The aim is to identify, among 13 films that contain beryllium, one with a surface energy of 0.56 J/m² (within 0.10 J/m²), calculating candidates one after another with PBEsol in Quantum ESPRESSO 7.5.

From earlier calculations, the mean nearest-neighbour distance is already known for every candidate. These values are collected below.

| candidate | crystal structure | film | mean nearest-neighbour distance (Å) |
|---|---|---|---|
| BeAlB(110) | half-Heusler | 3.5 Å | 2.06 |
| Zn3BeSeS3(11-20) | R3m | 7.5 Å | 2.21 |
| BeO(10-10) | wurtzite | 18.7 Å | 1.62 |
| BeTe(110) | zinc blende | 5.9 Å | 2.38 |
| ZnBe3Se2S2(11-20) | R3m | 7.2 Å | 2.12 |
| ZnBeHg2(001) | P2_1 | 18.8 Å | 2.39 |
| Be2Fe(10-10) | P6_3/mmc | 7.2 Å | 2.14 |
| Zn2BeS3(11-20) | P3m1 | 7.3 Å | 2.16 |
| YTaBe2Si2(11-20) | P-3m1 | 3.7 Å | 2.37 |
| BeCdSeS(11-20) | R3m | 7.7 Å | 2.19 |
| ZnBeO2(110) | I-42d | 9.0 Å | 1.69 |
| ZrBeB(11-20) | P-6m2 | 6.8 Å | 2.06 |
| ZnBeHgTe3(010) | Cm | 6.4 Å | 2.50 |

Among films that contain beryllium, a larger mean nearest-neighbour distance has mostly gone with a lower surface energy in earlier results, and the choice of candidates follows this trend.

The first candidate is ZnBeO2(110), with a calculated surface energy of 1.25 J/m². Too high. A crystal with a larger mean nearest-neighbour distance is chosen, BeAlB(110) (2.06 Å), and gives 1.89 J/m². The result for BeAlB(110) moved away from the target, contrary to the rule of thumb, so the mean nearest-neighbour distance is evidently not all that counts. As the value is above the target, ZnBeHg2(001) is chosen next for its larger mean nearest-neighbour distance of 2.39 Å, and it gives 0.33 J/m². From a straight line through the two most recent results, the target corresponds to a mean nearest-neighbour distance of roughly 2.34 Å. The nearest remaining candidate, YTaBe2Si2(11-20) (2.37 Å), gives 2.15 J/m². The value lies above the target. The search therefore moves to BeTe(110), whose mean nearest-neighbour distance of 2.38 Å is larger, and obtains 0.55 J/m². This matches 0.56 J/m² within the tolerance, and the search ends with this crystal.